## Pressure required for a given volume per atom of NbN (WC type)

The aim is to find the pressure at which NbN (WC type) has a volume per atom of 10.489 Å³, within 0.020 Å³. The volume per atom is calculated with PBEsol in GPAW. For this search, runs are limited to 0, 3, 6, 9 and 12 GPa.

Starting point: 0 GPa, with a result of 10.593 Å³.

With the result too high, the search turns to the side indicated by physics: pressure lowers the volume per atom. Accordingly, 3 GPa is run next and returns 10.501 Å³. The value is within the tolerance. The search ends.